At which pressure does the volume per atom of PtSi (Pnma) reach 14.31 Å³, within 0.04 Å³? Calculations with PET-OMAD-S in UPET answer this. Calculations can be done for 0, 4, 8 and 12 GPa and for no other setting.

First run: at 0 GPa, the value is 14.87 Å³. The value so far is too high. We know that pressure lowers the volume per atom. This points to 4 GPa as the next setting. It gives 14.57 Å³.

A straight line through the last two runs reaches the target at about 7.5 GPa. The nearest available setting is 8 GPa. It gives 14.30 Å³. This is close enough to the target of 14.31 Å³. The search is complete.